The goal was to identify which of 12 crystals that contain vanadium has an elastic constant C33 of 262.08 GPa to within 20.00 GPa. For this purpose, the elastic constant C33 was calculated with PET-MAD-S 1.6 in UPET, one candidate after another.

Values of the volume per atom for all candidates are available from earlier calculations and are listed below.

```
candidate,structure,volume per atom (Å³)
VN,WC type,8.544
VGe2B,R3m,13.927
Ti2Ta2VC5,R-3m,10.314
HfNb2VN4,P-6m2,10.361
VMoC,I-4m2,11.868
TaNb3VN5,R3m,10.383
Rb4VGaF12,P-3m1,16.448
Li2NbVO6,R3,9.980
V2GaP,P6_3/mmc,14.569
TaV2Si3C6,P3m1,11.330
Ti3Nb2V2N7,R3m,9.621
MgV3Cu3Pd,P4mm,13.555
```

For crystals that contain vanadium, a larger volume per atom has mostly been found alongside a lower elastic constant C33 in earlier results, which informed the order in which candidates were examined. The initial calculation, for V2GaP, gives 175.78 GPa. The value falls short of the target, and we therefore selected MgV3Cu3Pd, whose volume per atom of 13.555 Å³ is smaller. Its calculation gives 145.70 GPa. Against the rule of thumb, MgV3Cu3Pd yields a value further from the target, so the volume per atom alone cannot account for the trend. We continued with the candidates still left. As the value lies below the target, the search continued with VMoC, which has a smaller volume per atom of 11.868 Å³ and gives 261.66 GPa. With agreement within the tolerance, this crystal is the one sought, found after three runs.